We're looking among 11 crystals that contain sulfur for one with a maximum zone-centre phonon frequency without LO shift of 322.09 cm⁻¹, to within 10.00 cm⁻¹. We work through them one by one, using MACE-MPA-0 in MACE 0.3.16. Let's start from what we have: the mean nearest-neighbour distance of every candidate, known from earlier calculations.

<table>
<tr><th>candidate</th><th>mean nearest-neighbour distance (Å)</th></tr>
<tr><td>MgBe3Te2S2 (R3m)</td><td>2.33</td></tr>
<tr><td>LuScS3 (R-3c)</td><td>2.48</td></tr>
<tr><td>Ta2S5 (Cmmm)</td><td>2.38</td></tr>
<tr><td>Cu3Bi2PS6 (P-3m1)</td><td>2.57</td></tr>
<tr><td>MgPbS2 (P3m1)</td><td>2.58</td></tr>
<tr><td>Zn2SO (P4/mmm)</td><td>2.33</td></tr>
<tr><td>SrSnS3 (P6_3mc)</td><td>2.66</td></tr>
<tr><td>ZrS2O6 (Pa-3)</td><td>1.61</td></tr>
<tr><td>ZnPb2Se2S (Cm)</td><td>2.57</td></tr>
<tr><td>ScRhS (half-Heusler)</td><td>2.60</td></tr>
<tr><td>MgZn4S5 (I-4m2)</td><td>2.37</td></tr>
</table>

So to pick the next candidate, we lean on what earlier results show for crystals that contain sulfur: those with a larger mean nearest-neighbour distance mostly have a lower maximum zone-centre phonon frequency without LO shift.

We start with ScRhS, and its maximum zone-centre phonon frequency without LO shift comes out at 174.56 cm⁻¹. Since the result is below the target, we pick Ta2S5 with its smaller mean nearest-neighbour distance of 2.38 Å. That gives 362.18 cm⁻¹. Fitting a straight line through the last two results, we'd want a mean nearest-neighbour distance of roughly 2.43 Å. LuScS3 comes closest among the rest at 2.48 Å. It gives 348.65 cm⁻¹. Too high. Next is Cu3Bi2PS6, whose mean nearest-neighbour distance is larger at 2.57 Å, and it gives 321.76 cm⁻¹. That's within the tolerance of the target, so we have found our crystal.